Finding the thickness of a hydrogen-capped film with (10-10) faces at which SiGe (wurtzite) reaches a target electron affinity

This section seeks the thickness of a hydrogen-capped film with (10-10) faces that brings the electron affinity of SiGe (wurtzite) to 3.546 eV, within 0.007 eV. The calculations are done with r2SCAN in GPAW 26.7.0. Only the settings 6.8, 10.2, 13.6 and 16.9 Å were available for the runs.

The first run, at 13.6 Å, gives 3.523 eV. Since the value is too low and one run alone cannot show the direction, a second run follows at 16.9 Å, giving 3.547 eV. Since this result is close enough to the target of 3.546 eV, the search ends.